**Looking among crystals that contain tin for a set band gap**

A band gap of 4.236 eV, to within 0.200 eV, is wanted from among 12 crystals that contain tin. The band gap is worked out in the unnamed code with HISS, one crystal at a time. Before these calculations, each structure was relaxed using r2SCAN. Known in advance for every candidate is its mean atomic mass, given here.

| candidate | mean atomic mass (u) |
|---|---|
| CdSnO3 (R3c) | 56 |
| MgSnPb2Te4 (P2/m) | 133 |
| AuSn (P2_1/m) | 158 |
| SnO2 (Pbca) | 50 |
| CdAg2SnSe4 (I-42m) | 95 |
| NiPdSn4 (P4/mmm) | 107 |
| Nb6AlSnC2 (Fm-3m) | 73 |
| HfSnO4 (P2_1/c) | 60 |
| AuSnAs (C2) | 130 |
| AuSn (Cmcm) | 158 |
| Ag3Sn (Pmmn) | 111 |
| ZrSnO4 (P2_1/c) | 46 |

Earlier results for crystals that contain tin show that those with a higher mean atomic mass mostly have a smaller band gap. This guides the choice here, though the rule is drawn from crystals that contain tin only.

For CdSnO3, the first candidate, the band gap is 3.526 eV. Since the value is too low, ZrSnO4 is chosen for its lower mean atomic mass of 46 u. Its result is 5.372 eV. Linear estimate from the last two results: a mean atomic mass of about 52 u. The closest remaining candidate is SnO2, at 50 u. It gives 4.196 eV. The crystal matches the target of 4.236 eV, so no further crystals need checking.